### Search over share of S replaced by Te for a prescribed density of states near the Fermi level of LaS (rock salt)

Calculations with LDA in Quantum ESPRESSO are carried out at several settings of share of S replaced by Te in order to determine where the density of states near the Fermi level of LaS (rock salt) reaches 0.604 states/eV per atom, within 0.005 states/eV per atom. Calculations are available only at the following settings: 0, 25, 50, 75 and 100 %.

Starting at 0 %, the value obtained is 0.513 states/eV per atom.

At the extreme setting used first, the computed value is too low. The remaining settings lie on a single side, and 50 % is taken next. It gives 0.583 states/eV per atom.

A straight line through the last two runs reaches the target at about 65 %. The nearest available setting is 75 %, which gives 0.606 states/eV per atom.

The result matches the target within the tolerance, and the workflow stops after three runs.